This page tracks a search for the pressure that brings the lattice parameter c of LuNi2B2C (I4/mmm) to 10.235 Å within 0.005 Å, with each run done in MACE 0.3.16 at the MACE-MPA-0 level. Because runs can only be done at 0, 2, 4 and 6 GPa, the question has to be settled at one of these settings.

A first run at 0 GPa comes out at 10.340 Å. Our current value is too high. Physics points the way here: pressure usually shortens the lattice parameters. Following that, we moved to 4 GPa and obtained 10.267 Å.

The linear estimate from the last two runs is about 5.8 GPa. The closest setting we can use is 6 GPa, which yields 10.235 Å. The result is within the tolerance, which completes the search after three runs.